Which thickness of a film with (110) faces gives HfNF (half-Heusler) a minimum direct gap of 2.927 eV? A result within 0.030 eV counts as a hit. Runs are made with AM05 in SIESTA 5.4.2. The structures used here come from an earlier relaxation with PBEsol. Only a fixed set of settings is available. These are 5.4, 9.1, 12.7 and 16.3 Å.

A first run at 12.7 Å gives 3.525 eV.

We are above the target. With one run, the trend is unknown. The next run is at 5.4 Å and gives 2.942 eV. This value is close enough to the target. No further runs are needed.